Screening crystals that contain scandium for a target mean nearest-neighbour distance

Which of 12 crystals that contain scandium has a mean nearest-neighbour distance of 2.835 Å, within 0.030 Å? To find out, we calculate the mean nearest-neighbour distance of one candidate after another with vdW-DF-C09 in SIESTA 5.4.2. The mean atomic mass of each candidate is already known and is listed in the following table.

```
candidate,mean atomic mass (u)
MgSc3O (Pm-3m),35.0
ScSbS2 (C2/c),57.7
Sc3CuO (Pm-3m),42.9
ScGe2SbTe5 (P3m1),105.6
ScIr3 (Cu3Au type),155.4
Mg2ScTaO6 (Fm-3m),37.1
KScO2 (R-3m),29.0
ScZnGe (P-62m),61.0
ScCl (R-3m),40.2
ScAlCu2O4 (P2/m),32.9
ScBiO3 (R3c),60.4
Y3Sc3FeSb2 (Amm2),77.9
```

Since earlier results for crystals that contain scandium show that a higher mean atomic mass mostly goes with a larger mean nearest-neighbour distance, the mean atomic mass serves as a guide in this search. Starting with ScCl, we obtain a mean nearest-neighbour distance of 2.566 Å. Since the value is too low, the next candidate is ScZnGe, with a higher mean atomic mass of 61.0 u. Its result is 2.624 Å. To bring the value up, we go to a higher mean atomic mass. The candidate Y3Sc3FeSb2, at 77.9 u, gives 2.855 Å. It matches the target of 2.835 Å within the tolerance, and the search stops after three runs.